## Screening of crystals of four elements for a specified density

The task is to find which of 15 crystals of four elements has a density of 8.183 g/cm³, to within 0.200 g/cm³. The density is calculated for one candidate at a time with r2SCAN in VASP.

The candidates and their known mean atomic masses are listed below.

| candidate | mean atomic mass (u) |
|---|---|
| Ge4TeSe2S (P4/mmm) | 76.02 |
| Co6Ni2Si3Ge (Pm) | 52.32 |
| NiRu2Si2Ge (P4/mmm) | 64.94 |
| KLiTa2O6 (Cmmm) | 50.39 |
| AlGaInSb3 (P6_3mc) | 96.13 |
| Sc3Al2InN6 (P1) | 32.31 |
| Sr2TaInO6 (C2/m) | 56.70 |
| HfWCN (R3m) | 97.09 |
| SrCaZr2O6 (P4mm) | 40.61 |
| Al6Co2NiRu3 (Cmmm) | 53.47 |
| Sr2ZrSnO6 (I4/m) | 48.12 |
| Ga2Au2TeS3 (C2) | 94.65 |
| Al2Ga2SbN3 (Cm) | 44.65 |
| La2MgAu2Sn (P3m1) | 135.80 |
| LaYAl2O6 (P4/mmm) | 37.78 |

Past results for crystals of four elements suggest that a higher mean atomic mass mostly means a higher density, and this is used to guide the search. We began with HfWCN, which gives 14.549 g/cm³. Since the value is too high, the search moves to a lower mean atomic mass and takes LaYAl2O6 (37.78 u), which yields 6.028 g/cm³. The straight line through the two latest results meets the target at a mean atomic mass of about 52.78 u. Among the remaining crystals Co6Ni2Si3Ge, with 52.32 u, is closest, and its result is 8.100 g/cm³. The result lies within tolerance of the target of 8.183 g/cm³, so the search closes with this crystal.